### A search for a wanted formation energy among crystals of space group Cm

Which of 12 crystals of space group Cm has a formation energy of -1.374 eV/atom, within 0.050 eV/atom? Calculations in UPET 0.3.1 with PET-OMat-S+D3(BJ) answer this, one candidate after another.

For each candidate, earlier calculations provide the mean nearest-neighbour distance. The table collects these values.

```
candidate	mean nearest-neighbour distance (Å)
Ga3In3Te4Se2	2.633
Sn4Se7S	2.692
AlGa3S6	2.305
YSc2Al3N6	2.082
Ga3SbAsP	2.439
Bi5SbTe9	3.079
Sc2AlIn2N5	2.174
BiSb5Te6Se3	2.983
Bi2Sb4Te8Se	2.996
Al2AsP	2.384
In4Bi2Te8Se	2.932
MnZnTe2	2.655
```

Earlier results for crystals of space group Cm help here. In them, mean nearest-neighbour distance and formation energy mostly increase together. The choice of candidate follows from this. The search begins with Bi5SbTe9, which gives -0.207 eV/atom. The value is too high. We therefore choose a crystal with a smaller mean nearest-neighbour distance. That crystal is AlGa3S6, with 2.305 Å. It gives -0.833 eV/atom. The value lies above the target. So the next candidate should have a smaller mean nearest-neighbour distance. We take YSc2Al3N6, whose mean nearest-neighbour distance is 2.082 Å. The result is -1.534 eV/atom. Drawing a straight line through the two latest results gives a mean nearest-neighbour distance of about 2.133 Å. The nearest candidate left is Sc2AlIn2N5, with a mean nearest-neighbour distance of 2.174 Å. Its result is -0.989 eV/atom. The closest result of the search was -1.534 eV/atom, found for YSc2Al3N6. By the guiding rule and the values obtained, the wanted mean nearest-neighbour distance lies between 2.082 Å and 2.174 Å. None of the untried candidates reaches that range. The search ends at this point.